The task is to find the share of V replaced by Mo at which the volume per atom of VCoSi (half-Heusler) reaches 14.194 Å³, within 0.050 Å³. We answer it with PBE calculations in VASP. Here the available settings are 0, 25, 50, 75 and 100 %, and results exist for no others.

At 50 %, the first run gives a value of 13.736 Å³. The value is below the target, but one run alone does not show the direction, so we try 0 % next and obtain 13.245 Å³. A straight line through the last two runs reaches the target at about 97 %. The nearest available setting is 100 %, which gives 14.227 Å³. This meets the target of 14.194 Å³ within the tolerance, which ends the search.